## Adjusting the density of Si7Ge3 (Imm2) by biaxial strain in the (001) plane

Using r2SCAN in the unnamed code, we look for the biaxial strain in the (001) plane at which Si7Ge3 (Imm2) reaches a density of 3.237 g/cm³, allowing a deviation of 0.009 g/cm³. It is worth keeping in mind that the runs are limited to a fixed set of settings, namely -1.5, 0, +1.5 and +3 %.

At 0 %, the starting point, the result is 3.303 g/cm³. Our current result is too high. We know from physics that stretching a crystal usually lowers its density. This points to +1.5 % as the next setting, and the calculation gives 3.241 g/cm³. The result therefore meets the target of 3.237 g/cm³ within the tolerance, and we end the search.